For AuPt (WC type), the goal is a volume per atom of 16.046 Å³, with a tolerance of 0.005 Å³. The setting to vary is the strain along [0001] under uniaxial stress, and each run is an EAM calculation in LAMMPS 22 Jul 2025. The available runs cover -1, -0.5, 0, +0.5 and +1 % and nothing in between.

The search opens at 0 %, where the result is 16.089 Å³.

It is known that stretching a crystal usually gives it more volume. With the current value too high, the search moves to −1 % and obtains 16.045 Å³.

With the target reached within the tolerance, no further runs are needed. In total the search took two runs.